We are given 11 crystals that contain selenium and wish to find one whose band gap lies within 0.050 eV of 1.360 eV. The band gap is computed for a single candidate at a time, with LDA in Quantum ESPRESSO 7.5. It should be borne in mind that the atomic positions and cell shapes come from a prior relaxation with PBEsol.

For every candidate the mean atomic mass is known beforehand, as listed here.

| candidate | structure | mean atomic mass (u) |
|---|---|---|
| Na6AsPSe4S4 | P1 | 43.00 |
| TaNbSe5 | Amm2 | 95.53 |
| Sn2SeS | P3m1 | 87.11 |
| NaLiAs2Se4 | Cm | 61.96 |
| ZnBeTeSe | R3m | 70.24 |
| TaInSe2 | P-6m2 | 113.43 |
| VSe | Cmcm | 64.96 |
| Sc2GeTe2Se2 | Imm2 | 82.24 |
| Na3PSe2S2 | P2_1 | 40.25 |
| VSe2 | rutile | 69.63 |
| CdSe2O5 | C2/c | 43.79 |

Previous results for crystals that contain selenium suggest that a higher mean atomic mass generally accompanies a smaller band gap. The choice of candidate is guided by this. For the first candidate, Na6AsPSe4S4, we obtain a band gap of 0.880 eV. To bring the value up, we move to Na3PSe2S2, whose mean atomic mass of 40.25 u is lower. Its result is 1.339 eV. This crystal is therefore the one we wanted, found after two runs.